For NaH (rock salt), we look for the pressure at which the minimum direct gap comes to 4.612 eV, allowing a deviation of 0.030 eV. Each run uses PBEsol in CP2K. Calculations are available only at the following settings: 0, 3, 6 and 12 GPa.

A first calculation at 6 GPa returns 4.735 eV.

So far the value is above the target. A second point at 3 GPa gives 4.593 eV. Here the result meets the target within the tolerance, and the search is complete after two runs.